Screening crystals that contain sulfur for a target maximum atomic spin moment

The aim is to find which of 8 crystals that contain sulfur has a maximum atomic spin moment of 0.486 μB, within 0.060 μB. The maximum atomic spin moment is calculated with PBEsol in Quantum ESPRESSO, one candidate at a time. Before the calculations, each structure was relaxed with PBE.

Each candidate's density of states near the Fermi level, as obtained in earlier calculations, is given in the table.

```
candidate,DOS within 0.2 eV of the Fermi level (states/eV per atom)
ScCo2CuS4 (P4/mmm),0.764
TaVS5 (Pm),0.642
ScMn2CuS4 (P4/mmm),0.512
TiS (zinc blende),1.384
CoCu2SiS4 (I-42m),0.395
Li2VS2 (P-4m2),0.445
V2S5 (Cmmm),0.534
TlCo2S2 (I4/mmm),0.640
```

Among crystals that contain sulfur, a higher density of states near the Fermi level has mostly gone with a smaller maximum atomic spin moment in earlier results. The search uses this as a guide.

TaVS5 comes first and gives 0.208 μB. Since the value falls short of the target, V2S5 follows, with a lower density of states near the Fermi level (0.534 states/eV per atom) and a result of 0.497 μB. This is within tolerance of the target, 0.486 μB, so this crystal is the one sought. The search took two runs.